### The effective electron mass across crystals of three elements and how to locate a target value

Which of these 16 crystals of three elements has an effective electron mass of 0.296 mₑ, within 0.020 mₑ? We calculate the effective electron mass with PBE in CP2K 2026.2, one candidate at a time.

Before starting, it helps to look at what is already known. The band gap of each candidate has been calculated before and is given below.

| candidate | structure | band gap (eV) |
|---|---|---|
| Si6PbC7 | I-4m2 | 0.878 |
| Zn5TeS4 | I-4m2 | 0.902 |
| NbInO4 | Cmmm | 1.878 |
| Sn2PbC3 | P3m1 | 0.379 |
| Na7LiO4 | P-43m | 1.939 |
| ZnGeO2 | Cmmm | 0.684 |
| ZrSnO4 | Pc | 2.740 |
| KLuF4 | R-3m | 6.535 |
| LuScO3 | C2/m | 3.702 |
| Ga2SiO5 | Pnnm | 3.147 |
| LiZnF3 | Cmcm | 4.365 |
| Ba3CaBr8 | Pm-3m | 3.818 |
| LuAlO3 | R3c | 5.063 |
| SnSiO4 | I-4m2 | 1.544 |
| ZrHf3S8 | Pmm2 | 0.763 |
| GeSiC2 | P-4m2 | 1.591 |

Among crystals of three elements, a larger band gap has mostly gone with a larger effective electron mass in earlier results. This tells us where to look first.

Our first calculation is for Ba3CaBr8, with a result of 0.465 mₑ.

Too high. We therefore choose Ga2SiO5, with a smaller band gap of 3.147 eV, and obtain 0.353 mₑ.

A straight line through the last two results puts the target at a band gap of about 2.806 eV. Of the candidates left, ZrSnO4 comes nearest, with 2.740 eV, and it gives 0.534 mₑ.

With ZrSnO4, the result moved away from the target although the band gap pointed the other way. We take this into account and go on. Since we are above the target, we move to a smaller band gap. The candidate is Zn5TeS4 (0.902 eV), and it gives 0.138 mₑ.

Fitting a straight line through the last two points, we aim for a band gap of about 1.635 eV. That leads us to GeSiC2 (1.591 eV), which gives 0.294 mₑ.

That is within the tolerance, so this crystal is the one we wanted.